**Search over isotropic strain for a target volume per atom of SiGe (CsCl type)**

Target: a volume per atom of 17.98 Å³ (within 0.20 Å³) for SiGe (CsCl type). The isotropic strain is varied and each setting is calculated with PBE in the unnamed plane-wave code. The answer is limited to the computed settings, which are -1.71, -0.94, 0, +1.79, +3.4 and +5.61 %.

The first run, at +3.4 %, gives 18.88 Å³. The current result is too high, and a stretched lattice has more volume per atom. The search therefore moves to -0.94 %. This gives 16.60 Å³.

A linear estimate through the last two points gives about +1.69 %, so the next run is at +1.79 %. It yields 18.02 Å³. The result lies within the tolerance, and the search stops here.